ZnBeTeSe (P3m1): determination of the biaxial strain in the (0001) plane that yields a specified maximum zone-centre phonon frequency without LO shift

At which biaxial strain in the (0001) plane does ZnBeTeSe (P3m1) attain a maximum zone-centre phonon frequency without LO shift of 502.1 cm⁻¹, within 0.9 cm⁻¹? The question was addressed by a series of PBEsol calculations in VASP. Of all conceivable settings, runs are possible only at -1.5, -0.75, 0, +0.75 and +1.5 %.

The first setting tested was +0.75 %, giving 505.9 cm⁻¹.
A value above the target was obtained, and one run alone gives no direction, so 0 % was tried next, with the result 510.1 cm⁻¹.
From a straight line through the last two points, the target is expected at approximately +1.43 %, so the nearest available setting, +1.5 %, was used next, giving 502.1 cm⁻¹.
With this result inside the tolerance, the search was concluded after three runs.

The following table collects every run described in this section, ordered as they were made.

```
strain (%)  max. phonon at Γ, no LO shift (cm⁻¹)
0.75                                       505.9
0                                          510.1
1.5                                        502.1
```